Which of these 9 crystals of space group R3m that contain phosphorus has an elastic constant C44 of 25.3 GPa, to within 0.4 GPa? To find out, we calculate the elastic constant C44 for one candidate at a time, using PET-OMat-S in UPET. The following table gives one value per candidate: its formation energy, as found in earlier calculations.

\begin{tabular}{lr}
\hline
candidate & formation energy (eV/atom) \\
\hline
AlB3As2P2 & -0.10 \\
Ga4SbAsP2 & -0.28 \\
Al4SbAsP2 & -0.42 \\
In4SbAsP2 & -0.16 \\
SrTiNi2P2 & -0.74 \\
NiAgPI & 0.08 \\
Al2In3AsP4 & -0.35 \\
Ga2In3As2P3 & -0.26 \\
Ga4InSb3P2 & -0.18 \\
\hline
\end{tabular}

Let us use what is already known about crystals of space group R3m that contain phosphorus. For these crystals, earlier results show that a higher formation energy mostly comes with a lower elastic constant C44, and this helps us decide which candidate to try.

1. We start with Ga4SbAsP2, whose elastic constant C44 comes out as 32.5 GPa.
2. To bring the value down, a crystal with a higher formation energy is needed. In4SbAsP2, with a formation energy of -0.16 eV/atom, gives 23.5 GPa.
3. From a straight line through the two most recent results, we aim for a formation energy of about -0.18 eV/atom. The nearest candidate left is Ga4InSb3P2, at -0.18 eV/atom, and the calculation gives 26.1 GPa.

Here the search stops without a result. If we follow the rule that guided it and look at the values gathered so far, the formation energy we are after should be between -0.18 eV/atom and -0.16 eV/atom. No untried candidate sits inside those bounds. Of all the crystals we computed in three runs, Ga4InSb3P2 came closest, with a value of 26.1 GPa.